We look for the share of Ge replaced by Si that brings the mean nearest-neighbour distance of Ge (diamond) to 2.416 Å, within 0.005 Å, calculating each setting with Tersoff in LAMMPS. We can only run the calculations at 0, 25, 62.5, 87.5 and 100 %.

The search opens with a run at 87.5 %, which gives 2.359 Å.

Too low so far. To learn which way to move, we add a run at 25 %, which gives 2.416 Å. The result matches the target within the tolerance, so we stop here.